# Adjustment of pressure to reach a chosen volume per atom for FeAs2 (Pnnm)

For FeAs2 (Pnnm), the pressure is sought at which the volume per atom comes to 13.266 Å³, with a tolerance of 0.070 Å³. Each run uses PBEsol as implemented in VASP. The available runs are restricted to the settings 0, 5, 10 and 20 GPa.

The initial run is made at 0 GPa and gives 14.704 Å³. It is known that pressure lowers the volume per atom. With the present value too high, the appropriate next setting is 10 GPa, and it gives 13.910 Å³. The last two results, joined by a straight line, reach the target at roughly 18.1 GPa. At 20 GPa, the nearest available setting, the result is 13.304 Å³. The value is within the tolerance of the target, so the search stops here, after three runs in total.